Identification among crystals of space group C2/m of a crystal with a given formation energy

The question addressed here is which of 13 crystals of space group C2/m reaches a formation energy of -1.31 eV/atom, with a tolerance of 0.06 eV/atom. It is answered by calculating the formation energy with PBEsol in the unnamed code, candidate by candidate.

Previous calculations give the following values of the mean nearest-neighbour distance for the candidates.

| candidate | mean nearest-neighbour distance (Å) |
|---|---|
| CaMg2Hg3O6 | 2.02 |
| Zr2Ta5C7 | 2.22 |
| MgVO2 | 2.06 |
| Ru3OsSb8 | 2.62 |
| Pd3PtSi8 | 2.39 |
| Y6AlInN8 | 2.33 |
| CsAg3S2 | 2.64 |
| Hf2V2CN3 | 2.07 |
| InAlN2 | 2.11 |
| Ta2MnCrW2 | 2.63 |
| MnRu5Sn6 | 2.67 |
| ZrHf4C5 | 2.30 |
| PbSbS2Br | 2.72 |

In earlier results for crystals of space group C2/m, those with a larger mean nearest-neighbour distance have, for the most part, a higher formation energy. The selection of candidates takes this into account. Calculated first, CaMg2Hg3O6 gives a formation energy of -1.65 eV/atom. This lies below the target. With its larger mean nearest-neighbour distance of 2.11 Å, InAlN2 is calculated next and gives -0.39 eV/atom. A straight line through the last two results puts the target at a mean nearest-neighbour distance of about 2.04 Å. Among the remaining candidates, MgVO2 comes nearest, with 2.06 Å, and it gives -2.21 eV/atom. A linear estimate from the two most recent results places the target near a mean nearest-neighbour distance of 2.08 Å. The closest remaining candidate is Hf2V2CN3 (2.07 Å), which yields -1.27 eV/atom. The result is within the tolerance, and the search ends with this crystal.